Among 10 crystals that contain sulfur, one with a minimum direct gap of 0.79 eV, within 0.07 eV, was to be found. Candidates were calculated one at a time with PBEsol+D3(BJ) in VASP. Structural relaxation had been carried out beforehand with r2SCAN+D3(BJ). The candidates are listed below together with their mean atomic mass, known from before.

<table>
<tr><th>candidate</th><th>structure</th><th>mean atomic mass (u)</th></tr>
<tr><td>Cu2Bi2SeSO2</td><td>P4mm</td><td>86.01</td></tr>
<tr><td>H2C4SN</td><td>P2_1/c</td><td>12.02</td></tr>
<tr><td>H10C14SNO</td><td>P2_1/c</td><td>8.90</td></tr>
<tr><td>H16C11S2</td><td>P-1</td><td>7.32</td></tr>
<tr><td>Sn2SeS3</td><td>C2/m</td><td>68.76</td></tr>
<tr><td>H3C4S2NO</td><td>P-1</td><td>13.20</td></tr>
<tr><td>In2S3</td><td>Cmc2_1</td><td>65.16</td></tr>
<tr><td>H3C4S</td><td>P2_1/c</td><td>10.39</td></tr>
<tr><td>H9C12S2NO</td><td>P2_1/c</td><td>9.89</td></tr>
<tr><td>H2C7S6</td><td>P-1</td><td>18.56</td></tr>
</table>

The candidates were chosen with the help of earlier results for crystals that contain sulfur, in which a higher mean atomic mass mostly goes together with a smaller minimum direct gap.

For H9C12S2NO, the first candidate, the minimum direct gap came out as 2.64 eV. The result exceeded the target, and Cu2Bi2SeSO2, whose mean atomic mass was 86.01 u, was chosen for its higher mean atomic mass. It gave 0.48 eV. From a straight line through the last two results, a mean atomic mass of about 75.09 u would be needed. Sn2SeS3, with 68.76 u, is the closest of those left and gave 1.11 eV. No crystal meeting the criteria was identified in three runs. A mean atomic mass in the range 68.76 u to 86.01 u is indicated by the results and by the rule used for the search, but no candidate that has not yet been tried lies in that range. The best result, 0.48 eV, was obtained for Cu2Bi2SeSO2.